Search over biaxial strain in the (001) plane for a target product of resistivity and mean free path in AlRu (CsCl type)

For AlRu (CsCl type), the biaxial strain in the (001) plane was sought at which the product of resistivity and mean free path equals 5.52 ×10⁻¹⁶ Ω m² to within 0.01 ×10⁻¹⁶ Ω m², using the unnamed plane-wave code with r2SCAN. Calculations are available only at -3, -2, -1 and 0 %.

The search was started at 0 %, where a value of 5.61 ×10⁻¹⁶ Ω m² was obtained.

A value that was too high was obtained with the first run, which used an extreme setting. Settings on one side only are left to be tried. -2 % was run next and yielded 5.48 ×10⁻¹⁶ Ω m².

From a straight line through the last two points, the target is expected at approximately -1.4 %, so the nearest available setting, -1 %, was used next, giving 5.52 ×10⁻¹⁶ Ω m².

The required value of 5.52 ×10⁻¹⁶ Ω m² is reproduced within the tolerance. No further settings were tried.